**Crystals of two elements screened for a target density**

Which of 10 crystals of two elements has a density of 3.31 g/cm³, within 0.20 g/cm³? The density is calculated for one candidate at a time, with PBE in VASP 6.6.1.

For all candidates, the mean atomic mass is known in advance:

| candidate | mean atomic mass (u) |
|---|---|
| In3P (Cmmm) | 93.9 |
| Li5Cl3 (P6/mmm) | 17.6 |
| Mn3Si (Fm-3m) | 48.2 |
| KI2 (fluorite) | 97.6 |
| Cd2I3 (P-6m2) | 121.1 |
| SnH3 (R-3c) | 30.4 |
| Ni2O (antifluorite) | 44.5 |
| SiC (P1) | 20.0 |
| In3Sb (Pmm2) | 116.6 |
| K3W (Cu3Au type) | 75.3 |

For crystals of two elements, earlier results indicate that a higher mean atomic mass mostly goes with a higher density, and the choice of candidates is guided by this.

The first candidate is Li5Cl3, and its density comes out as 1.28 g/cm³.

The value is below the target, which points to a higher mean atomic mass. Accordingly, Mn3Si (mean atomic mass 48.2 u) is calculated and gives 7.41 g/cm³.

From the last two results, a linear estimate places the target near a mean atomic mass of 27.7 u. SnH3, with 30.4 u, is the nearest candidate left and gives 3.25 g/cm³.

Since this is within the tolerance, this crystal is the one that was looked for.